Among 11 crystals with the cubic perovskite structure, which one has an effective hole mass of 0.19 mₑ, within 0.04 mₑ? We calculate the effective hole mass one candidate at a time with PBEsol in GPAW 26.7.0. Earlier calculations provide the band gap for all of the candidates, collected in this table:

| candidate | band gap (eV) |
|---|---|
| CsGeCl3 | 0.54 |
| KPbF3 | 2.63 |
| TlPbI3 | 1.01 |
| CaTiO3 | 1.89 |
| KPbBr3 | 1.36 |
| KSnF3 | 1.43 |
| CsPbF3 | 2.51 |
| TiSnO3 | 1.00 |
| KPbCl3 | 1.75 |
| BaTiO3 | 1.77 |
| CsGeBr3 | 0.31 |

Among earlier results for crystals with the cubic perovskite structure, those with a larger band gap mostly have a larger effective hole mass, so that is what guides the choice here.

The first calculation is for CsGeBr3, and the result is 0.03 mₑ.

We're below the target, so we pick CsGeCl3, whose band gap of 0.54 eV is larger. That gives 0.06 mₑ.

A straight line through the last two results puts the target at a band gap of about 1.54 eV. Among the candidates left, KSnF3 comes nearest with 1.43 eV, and it gives 0.20 mₑ.

That settles it: this crystal is the one we were looking for.